At which pressure does the effective hole mass of LuSc2AlO6 (P-6m2) equal 1.276 mₑ, within 0.006 mₑ? Calculations with r2SCAN in VASP 6.6.1 settle it. Settings are fixed in advance. They are 0, 1.5, 3 and 6 GPa, and runs are possible at these only.

The search starts at 6 GPa. The result is 1.360 mₑ.
The first run used the setting at one end of the range. Its value was too high. Only settings on one side remain. The next run uses 1.5 GPa. It gives 1.273 mₑ.
The target is met at 1.5 GPa, with 1.273 mₑ. In all, two runs were made.
Interpolated between the runs, the value would be exactly 1.276 mₑ at about 1.66 GPa.